# Finding the biaxial strain in the (0001) plane that gives TiAl (WC type) a chosen mean nearest-neighbour distance

Runs with PBEsol in VASP are used to find the biaxial strain in the (0001) plane that brings the mean nearest-neighbour distance of TiAl (WC type) to 2.7892 Å, within 0.0040 Å. The choice is limited to -3, -2, -1 and 0 %, since runs are possible only there.

At 0 %, the first run gives 2.8349 Å.

So far the result is too high, and stretching a crystal usually moves its atoms apart. The search therefore continues with -2 %, giving 2.7877 Å.

That is close enough to 2.7892 Å. The search needed two runs in all.

Between the runs, exactly 2.7892 Å corresponds to about -1.94 %.